**Tuning the maximum zone-centre phonon frequency without LO shift of ZrGeO4 (I-4m2) by changing the biaxial strain in the (110) plane**

The task: find the biaxial strain in the (110) plane at which ZrGeO4 (I-4m2) has a maximum zone-centre phonon frequency without LO shift of 729 cm⁻¹, give or take 1 cm⁻¹. Calculations with LDA, run in VASP 6.6.1, will answer it. Before you choose, check which settings are available. The calculations exist only for 0, +1.5, +3 and +4.5 %.

Our first try is at +4.5 %, and it gives 722 cm⁻¹.

With the first run at the end of the range and its value too low, the settings on one side are all that is left. The run with +3 % gives 729 cm⁻¹.

We are now within the tolerance, which ends the search after two runs.